### Finding the biaxial strain in the (010) plane at which Ta3WS8 (Imm2) reaches a given in-plane stress

To find the biaxial strain in the (010) plane that gives Ta3WS8 (Imm2) an in-plane stress of -3.51 GPa within 0.70 GPa, I ran LDA calculations in SIESTA. The available settings for runs are -2.4, -1.2, +1.2 and +2.4 %, and no others.

The first run, at +2.4 %, gives 6.45 GPa. The value so far is too high. Since more stretching needs more tensile stress, the next run was +1.2 %, which gave 3.36 GPa. The last two runs give a linear estimate of about -1.5 %. The next run is at -1.2 %, the nearest setting, and gives -3.63 GPa. The result is within the tolerance. The search is finished after three runs.